**Finding the biaxial strain in the (001) plane at which NiCu5 (C2/m) reaches a target mean nearest-neighbour distance**

The exercise asked at which biaxial strain in the (001) plane the mean nearest-neighbour distance of NiCu5 (C2/m) reached 2.512 Å, within 0.003 Å. Calculations with PET-OMat-S in UPET were used to answer it. Calculations were limited to the settings -2.25, -1.5, -0.75 and 0 %.

Starting at 0 %, we found 2.530 Å.

Given a value that was too high, and given that stretching a crystal usually moves its atoms apart, the search moved to −1.5 %. The calculation returned 2.495 Å.

From the last two runs, a linear estimate put the target at about −0.77 %. The nearest setting we could use was −0.75 %. It gave 2.513 Å.

This was within the tolerance of the target, and the search ended after three runs.